### Target band gap of ZrHf3SeS7 (Cm) and the corresponding strain along [010] under uniaxial stress

A band gap of 0.34 eV, within 0.02 eV, was sought for ZrHf3SeS7 (Cm) by varying the strain along [010] under uniaxial stress. All runs were performed with PBE+D3(BJ) in GPAW 26.7.0. Runs are restricted to the settings -2.4, -1.2, 0, +1.2 and +2.4 %.

The calculation at 0 %, the first of the series, gave 0.62 eV. As the value was too high and the direction of change was not yet known, a second run was made at +2.4 %. It gave 0.69 eV. Since the last step led away from the target, the setting was changed to -1.2 %, on the other side, yielding 0.51 eV. The change was in the correct direction but insufficient. A run at -2.4 %, further along, gave 0.34 eV. As this falls within the tolerance, no further settings were examined.